At which biaxial strain in the (0001) plane does the minimum direct gap of SnSeS (P6_3mc) come to 1.66 eV, to within 0.01 eV? Calculations with G0W0@PBE in VASP 6.6.1 are used to find out. The input structures were relaxed with r2SCAN+D3(BJ) prior to this work. Calculations are available only at the following settings: 0, +1, +2 and +3 %.

A first calculation at 0 % yields 1.68 eV. Because the first run was made at an end setting and gave a value above the target, the search can continue on one side only. The next run uses +2 % and gives 1.63 eV. The linear estimate is +0.8 %. The next run is therefore at +1 %, and it gives 1.66 eV. The result is within the tolerance, so no further runs are needed. Total: three runs.